For WMoS4 (single layer), the biaxial strain in its plane is varied until the minimum direct gap comes within 0.020 eV of 1.609 eV. All runs use PBEsol in VASP 6.6.1. No setting other than 0, +1, +2 and +4 % is open for a run.

The first run, at 0 %, gives 1.817 eV. The search began at the end of the range. That first value was too high. So the remaining settings all lie on one side. Next comes +2 %, which gives 1.613 eV. This lies close enough to the target of 1.609 eV. The search stops after two runs.